# CuBr (zinc blende): finding the thickness of a film with (110) faces that gives a chosen minimum direct gap

This search looks for the thickness of a film with (110) faces that brings the minimum direct gap of CuBr (zinc blende) to 1.343 eV, with a tolerance of 0.001 eV, using PBEsol+D3(BJ) calculations run in GPAW 26.7.0. The crystal structures used here had been relaxed beforehand with r2SCAN. We were able to run the calculations at 4, 6.1, 8.1 and 10.1 Å, and at no other settings.

The first run, at 4 Å, gives 1.419 eV.

Since the value from the first run is too high and that run already used the end of the range, every remaining candidate lies on one side. The next candidate, 8.1 Å, gives 1.341 eV.

The target lies between the results at 4 Å and 8.1 Å, so the next run is at 6.1 Å, between them. It gives 1.343 eV.

Since this matches the target of 1.343 eV within the tolerance, no further runs are needed.